**Search over biaxial strain in the (100) plane for a wanted mean nearest-neighbour distance of BaTiTe2H2 (Pmm2)**

Sought: the biaxial strain in the (100) plane at which BaTiTe2H2 (Pmm2) has a mean nearest-neighbour distance of 2.368 Å, within 0.001 Å. Calculations with PBE in VASP. Only the settings 0, +0.75, +1.5 and +2.25 % are available for runs.

At 0 %: 2.355 Å.

+0.75 % comes next, because the value is too low and stretching a crystal usually moves its atoms apart. It yields 2.361 Å.

The last two runs, joined by a straight line, put the target near +1.62 %. At +1.5 %, the closest setting available: 2.368 Å.

The search is complete after three runs, as this result lies within tolerance.